At which strain along [0001] under uniaxial stress does the density of CuSn (NiAs type) reach 8.219 g/cm³, within 0.008 g/cm³? Calculations with PBEsol in VASP answer this. Only the settings -2, -1, 0, +1 and +2 % are available for runs.

Run 1 at 0 %: 8.260 g/cm³.

It is known that stretching a crystal usually lowers its density. As the value so far is too high, +1 % is chosen next and yields 8.221 g/cm³. Result at +1 %: 8.221 g/cm³. This meets the target, and the search ends after two runs.